The task is to find, among 12 crystals that contain boron, one with a formation energy of -1.5473 eV/atom to within 0.0300 eV/atom. Candidates are calculated one by one with vdW-DF-C09 in SIESTA.

Earlier calculations give the mean nearest-neighbour distance of every candidate, as set out in the following table.

```
candidate,mean nearest-neighbour distance (Å)
GaBSbN (Pmm2),1.800
Nb2MoB6 (R-3m),1.980
GaBP2 (R3m),2.087
InB3SbN3 (Pmm2),1.612
Al3B3Sb2N4 (Cm),1.762
AlB5Sb6 (Pm),2.320
BN (P6_3/mmc),1.458
AlBSbN (Pmm2),1.784
BSbP2 (P3m1),2.126
AlB3As2P2 (Cm),2.076
GaB3SbN3 (Pmm2),1.576
InBSbAs (R3m),2.318
```

For crystals that contain boron, earlier calculations indicate that the formation energy is mostly higher where the mean nearest-neighbour distance is larger. The selection of candidates follows this trend.

For AlBSbN, the first candidate, the formation energy comes out at -0.0490 eV/atom. The value lies above the target, so BN, whose mean nearest-neighbour distance of 1.458 Å is smaller, is calculated next, giving -1.5500 eV/atom. This crystal meets the target within the tolerance and is the one sought, found after two runs.